Determination of the pressure at which P (Pm-3m) attains a target Fermi velocity

The question addressed was at which pressure the Fermi velocity of P (Pm-3m) attains 16.09 ×10⁵ m/s, within 0.02 ×10⁵ m/s. It was answered by LDA calculations performed with Quantum ESPRESSO. For this search, computations are limited to the settings 0, 2.5, 5 and 10 GPa.

Initially, 0 GPa was used, and 15.78 ×10⁵ m/s was obtained. A value below the target was obtained in the first run, which used a setting at one end of the range. The search is therefore continued on the one remaining side, with 5 GPa. The result is 16.09 ×10⁵ m/s. The tolerance is met, and the search is concluded with two runs in total.